Using SevenNet with SevenNet-0, we search for the share of In replaced by Al at which the lattice parameter c of In4BP5 (Cm) comes to 9.6498 Å within 0.0300 Å. Runs can be carried out at 0, 25, 50, 75 and 100 % but not in between or beyond these settings.

The first run, at 75 %, gives 9.3401 Å.

The result lies below the target. To learn which way to go, we add a run at 100 %, which gives 9.2326 Å.

A straight line through the last two runs reaches the target at about 3 %. The nearest available setting is 0 %, which gives 9.8452 Å.

A linear estimate through the two most recent results points to about 32 %. At 25 %, the nearest setting available, we get 9.6628 Å.

Since this lies within the tolerance, no further runs are needed.